Among 12 crystals of space group R-3c, we seek one with a maximum zone-centre phonon frequency without LO shift of 798 cm⁻¹ ± 20 cm⁻¹, computing candidates in turn with PET-MAD-S 1.6 using UPET. Known values of mean atomic mass for all candidates are given below.

| candidate | mean atomic mass (u) |
|---|---|
| InF3 | 42.95 |
| Sr3Mo2O9 | 42.77 |
| InWAs3 | 104.69 |
| LuWAs3 | 116.72 |
| ScBSe3 | 58.54 |
| MgSiO3 | 20.08 |
| Au2I3 | 154.93 |
| Ga2O3 | 37.49 |
| Ti2O3 | 28.75 |
| Sc2O3 | 27.58 |
| Ga2S3 | 47.13 |
| MgGeO3 | 28.99 |

Guided by earlier results, in which crystals of space group R-3c with a higher mean atomic mass mostly show a lower maximum zone-centre phonon frequency without LO shift, the search proceeds accordingly.

1. The calculation begins with LuWAs3 and yields 276 cm⁻¹.
2. Too low. A lower mean atomic mass is needed, so Ga2O3 (mean atomic mass 37.49 u) is calculated, giving 685 cm⁻¹.
3. To raise the result, the next candidate has a lower mean atomic mass: MgSiO3 at 20.08 u, yielding 1078 cm⁻¹.
4. A linear estimate places the target near a mean atomic mass of 32.48 u. The closest remaining candidate, MgGeO3 at 28.99 u, yields 807 cm⁻¹.

This crystal fulfils the requirement, and the search is complete after four runs.